The question is which of 14 crystals that contain aluminium has a volume per atom of 23.5 Å³, within 0.8 Å³. The volume per atom is calculated for one candidate at a time, with PBE in CP2K.

For every candidate, the mean atomic mass is known beforehand. The following table gives it.

```
candidate      structure  mean atomic mass (u)
Li2AlInSe4           I-4                 58.95
AlInAu      half-Heusler                112.92
AlIn3Sb3As          Pmm2                101.46
AlCo           CsCl type                 42.96
Al3Pd3PtGe            R3                 83.49
Al3Sb2P            I-4m2                 59.24
AlSb         zinc blende                 74.37
ScAlN2              R-3m                 24.99
ScAlIn2O6          P-6m2                 39.76
Al3NiAg             P3m1                 49.50
AlAs            wurtzite                 50.95
TaNbAl2O8             P2                 37.98
Al2InP3             Imm2                 43.62
Al2InBP4            P3m1                 37.94
```

Within crystals that contain aluminium, crystals with a higher mean atomic mass mostly show a larger volume per atom. This comes from earlier results. It guides which candidate we try. We start with Al2InBP4. The calculation gives 19.9 Å³. This is below the target. A higher mean atomic mass should help. Al3NiAg has a mean atomic mass of 49.50 u, and its result is 15.9 Å³. The result for Al3NiAg is further from the target than before. This runs against the rule of thumb. Other factors besides the mean atomic mass play a part. The search continues. Since the result is too low, the next candidate has a higher mean atomic mass. It is AlSb, whose mean atomic mass is 74.37 u. The calculation gives 30.4 Å³. The last two results define a straight line. That line reaches the target at a mean atomic mass of about 62.54 u. Of the candidates left, Al3Sb2P is nearest (59.24 u). It yields 26.8 Å³. The result is too high. The search moves to a lower mean atomic mass. The next candidate is AlAs, at 50.95 u. It yields 23.6 Å³. This crystal meets the target within the tolerance. No further candidates are needed.